Which of 8 crystals of space group P-6m2 had a minimum direct gap of 1.58 eV, to within 0.03 eV, was determined by calculating one candidate at a time with WC in SIESTA 5.4.2.

The mean atomic mass was already known for every candidate, as listed below.

\begin{tabular}{lr}
\hline
candidate & mean atomic mass (u) \\
\hline
SiGe & 50.36 \\
GaInBi2O6 & 69.85 \\
MgZnO2 & 30.42 \\
Sc5AlN6 & 27.98 \\
LiO & 11.47 \\
Mg2ScSe3F & 49.93 \\
AlGaIn2O6 & 42.23 \\
KCaCO3F & 22.60 \\
\hline
\end{tabular}

Among crystals of space group P-6m2, a higher mean atomic mass had mostly gone with a smaller minimum direct gap in earlier results, and the candidates were chosen accordingly.

SiGe was calculated first and gave 0.50 eV. Since the value was below the target, the search moved to a lower mean atomic mass with MgZnO2, at 30.42 u, which gave 2.05 eV. A linear estimate from the last two results placed the target near a mean atomic mass of 36.47 u. The closest remaining candidate was AlGaIn2O6, at 42.23 u, which gave 1.95 eV. This was too high, so a crystal with a higher mean atomic mass came next: Mg2ScSe3F, with 49.93 u. It gave 1.58 eV. With this result, the crystal that had been sought was found after four runs.